I search for the pressure that gives AlMoN2 (P-3m1) a lattice parameter a of 2.820 Å (tolerance 0.001 Å), calculating with PBEsol in VASP 6.6.1. The settings available to me are 0, 1.5, 3 and 6 GPa, and no others.

Run 1, at 0 GPa, gives 2.825 Å.

Pressure usually shortens the lattice parameters. With the current value too high, that points me to 1.5 GPa, and the run there gives 2.820 Å. Close enough to 2.820 Å. I stop the search after two runs.